This workflow searches 11 crystals of space group Cm that contain sulfur for one whose formation energy equals -0.26 eV/atom to within 0.02 eV/atom, calculating candidates one after another with PET-OMAD-S+D3(BJ) in UPET 0.3.1.

For each candidate, the volume per atom is known from previous calculations. The values are as follows.

| candidate | volume per atom (Å³) |
|---|---|
| Cd6SeS5 | 24.54 |
| WMoTe2S2 | 19.29 |
| In8Se5S3 | 26.34 |
| W3MoSe2S6 | 17.03 |
| WMoSe2S2 | 17.64 |
| W5Se4S6 | 17.50 |
| W3SeS5 | 16.88 |
| Al4Te2SeS | 25.34 |
| Bi2Sb2Te2Se3S | 26.81 |
| WMo2Se4S2 | 17.89 |
| MoSeS | 17.49 |

Since, among crystals of space group Cm that contain sulfur, the formation energy has mostly been higher where the volume per atom is larger, the workflow takes this into account when choosing the next candidate.

The first candidate is MoSeS, whose formation energy comes out as -0.89 eV/atom.

Since the result lies below the target, a crystal with a larger volume per atom is taken next: In8Se5S3, at 26.34 Å³, which gives -0.49 eV/atom.

The result falls short of the target, so the search moves to Bi2Sb2Te2Se3S, whose volume per atom of 26.81 Å³ is larger. It gives -0.25 eV/atom.

This crystal is therefore the one the search was looking for, and the search ends after three runs.